Here is how I searched 11 crystals of three elements for a mean nearest-neighbour distance of 2.4895 Å, within 0.0500 Å. The runs used optB88-vdW in SIESTA, one candidate at a time. The mean atomic mass is already known for every candidate. Here it is:

```
candidate	structure	mean atomic mass (u)
GaInBi2	P3m1	150.6
Pb2SeS	R-3m	131.4
AlCu6Sn	Pmm2	65.9
TaNb4P5	C2/m	70.7
CuAgPt	P3m1	122.2
TiTaN2	Imm2	64.2
AlB2N3	Fmm2	15.1
Al2BN3	Cmc2_1	17.8
PbTiO3	P4mm	60.6
ZrTiS6	Pm	41.4
LaAlO3	Imma	42.8
```

Earlier results for crystals of three elements show that those with a higher mean atomic mass mostly have a larger mean nearest-neighbour distance. I used that to pick the next candidate. First up was Al2BN3. The result was 1.7099 Å. Too low. Next was TaNb4P5, with a higher mean atomic mass of 70.7 u. The result was 2.4948 Å. This one fits, so I stopped here.